The goal is a volume per atom of 15.943 Å³ for Al4CuRu (P2_1/m), with a tolerance of 0.010 Å³, and the setting we vary is the strain along [001] under uniaxial stress. Each run is a PET-MAD-S 1.6 calculation in UPET. The set of possible runs is limited to -3, -1.5, 0, +1.5 and +3 %.

Starting at 0 %, the result is 16.081 Å³. The value so far is too high. We know that stretching a crystal usually gives it more volume, so the next setting should lie on the side that corrects this. That points to -1.5 %, which gives 15.986 Å³. We moved in the right direction but fell short, so the next run is further on, at -3 %, giving 15.917 Å³. The search stops with no setting found. The two neighbours -3 % and -1.5 % bracket the target, 15.943 Å³, but both results are outside the tolerance. We report -3 % as the closest, at 15.917 Å³, and note that a straight line between the two results reaches the target at about -2.4 %.